Using GPAW at the r2SCAN level, I search 12 crystals that contain tin for an effective hole mass of 1.377 mₑ, with a tolerance of 0.050 mₑ, calculating one candidate at a time.

For each candidate, earlier calculations provide the minimum direct gap, which I list below.

| candidate | minimum direct gap (eV) |
|---|---|
| Si3SnC2 (P321) | 1.6 |
| SiSn (P-6m2) | 0.4 |
| MgCdSnO3 (Pmm2) | 1.1 |
| YTaNi2Sn2 (R3m) | 1.0 |
| GeSn6C5 (P31m) | 0.4 |
| Si11Sn (C2) | 0.8 |
| K2SnAs2 (Ibam) | 1.4 |
| HfTiSn2O6 (Amm2) | 2.2 |
| Si2SnN4 (P2_1/m) | 2.9 |
| CsSnIBr2 (P4/mmm) | 0.4 |
| Si2SnO6 (C222) | 4.0 |
| HfPtSn2Se8 (C2/m) | 0.5 |

In earlier results for crystals that contain tin, candidates with a larger minimum direct gap mostly showed a larger effective hole mass. I choose the next candidate accordingly.

I begin with MgCdSnO3 and find an effective hole mass of 1.291 mₑ. Too low. A crystal with a larger minimum direct gap comes next, namely K2SnAs2 at 1.4 eV, which gives 1.399 mₑ. This crystal matches the target of 1.377 mₑ within the tolerance, so it is the one I was looking for. The search took two runs.